This memo tracks a search on ReMo3Te4S4 (Pm). The biaxial strain in the (001) plane is varied until the volume per atom is 21.398 Å³ within 0.030 Å³. All runs use r2SCAN+D3(BJ) in GPAW 26.7.0. The calculations cover 0, +0.8, +1.6 and +2.4 %. No other settings are available.

We begin at 0 % and get 21.200 Å³.

Current result: too low. From physics, stretching a crystal usually gives it more volume. So the search moves to +0.8 %. Result: 21.389 Å³. The result is close enough to 21.398 Å³. The search ends here, after two runs.